To identify a crystal with a shear modulus of 23.68 GPa (tolerance 2.00 GPa) among 13 crystals that contain strontium, candidates were calculated sequentially with SevenNet-0 in SevenNet. Values of formation energy for each candidate, from earlier calculations, are listed below.

| candidate | structure | formation energy (eV/atom) |
|---|---|---|
| Sr2TiNbO6 | P4/mmm | -2.99 |
| BaSrHfTiO6 | Cm | -3.28 |
| BaSr2Hf3O9 | P-3m1 | -3.41 |
| SrLaTiAlO6 | F-43m | -3.25 |
| Sr2TeO5 | C2/c | -2.16 |
| BaSrPb2O6 | Cmmm | -1.73 |
| Sr2RuPbO6 | P4/mmm | -1.69 |
| BaSrZr2O6 | Fm-3m | -3.24 |
| Sr4TaRhO8 | C2/m | -2.59 |
| Sr2HfNbO6 | P2_1/c | -3.07 |
| SrZrO3 | cubic perovskite | -3.22 |
| SrHf2PbO6 | Fm-3m | -2.99 |
| Sr6TeCN2 | P4/mmm | -0.37 |

For crystals that contain strontium, earlier results indicate that a higher formation energy mostly goes with a lower shear modulus. The next candidate is chosen on this basis. The search starts with BaSrPb2O6, which gives 50.03 GPa. Above target. Next is Sr6TeCN2, with a higher formation energy (-0.37 eV/atom). Result: 22.59 GPa. This crystal is the one sought, and the search ends.